### Finding a crystal with the wanted density of states near the Fermi level among crystals that contain titanium

Among 11 crystals that contain titanium, we look for one with a density of states near the Fermi level of 0.321 states/eV per atom, to within 0.030 states/eV per atom. Each candidate is calculated in turn, with PBE in Quantum ESPRESSO 7.5. Earlier calculations give us the volume per atom of every candidate, listed below.

<table>
<tr><th>candidate</th><th>structure</th><th>volume per atom (Å³)</th></tr>
<tr><td>TiNbB2</td><td>Amm2</td><td>11.049</td></tr>
<tr><td>Ti2CrN3</td><td>Immm</td><td>9.326</td></tr>
<tr><td>TiAl3N4</td><td>Pm-3m</td><td>8.865</td></tr>
<tr><td>TiC</td><td>P6_3/mmc</td><td>12.134</td></tr>
<tr><td>TiTaRu4</td><td>F-43m</td><td>15.487</td></tr>
<tr><td>Ti2N</td><td>I4_1/amd</td><td>12.718</td></tr>
<tr><td>Ti4C3N</td><td>Pm-3m</td><td>10.000</td></tr>
<tr><td>TiVMnCo</td><td>P4mm</td><td>12.521</td></tr>
<tr><td>HfTi2CN2</td><td>P-3m1</td><td>10.609</td></tr>
<tr><td>ZrTi3Si4</td><td>Pmm2</td><td>15.780</td></tr>
<tr><td>TiAlAs2</td><td>P-4m2</td><td>24.299</td></tr>
</table>

We can use a trend from earlier results. For crystals that contain titanium, the density of states near the Fermi level is mostly higher where the volume per atom is larger. Starting with TiAlAs2, we get 0.786 states/eV per atom. That is too high, so next we take a crystal with a smaller volume per atom: ZrTi3Si4, whose volume per atom is 15.780 Å³. It gives 0.484 states/eV per atom. Drawing a straight line through the two latest results, we expect the target near a volume per atom of 11.182 Å³. We take TiNbB2 (11.049 Å³) and get 0.409 states/eV per atom. Since the result is above the target, we pick Ti4C3N, with a smaller volume per atom of 10.000 Å³. Result: 0.226 states/eV per atom. By a linear estimate, the target should sit at a volume per atom near 10.545 Å³. So we try HfTi2CN2, whose volume per atom of 10.609 Å³ is closest, and obtain 0.336 states/eV per atom. This is the crystal we were looking for, found after five runs.